Finding the pressure that gives TiTaRu2 (P4/mmm) its target minimum optical phonon frequency

This memo tracks a search: for TiTaRu2 (P4/mmm), what pressure brings the minimum optical phonon frequency to 104 cm⁻¹ within 1 cm⁻¹? Each run uses MACE-MPA-0 in MACE 0.3.16. We can run the calculations at 0, 2, 4 and 8 GPa and at no other settings.

First up is 0 GPa, giving 99 cm⁻¹. Run one was already at the end of the range, and the value was too low. That leaves one direction to go, so the next run used 2 GPa. Result: 103 cm⁻¹. Close enough to the target of 104 cm⁻¹, so we are done after two runs.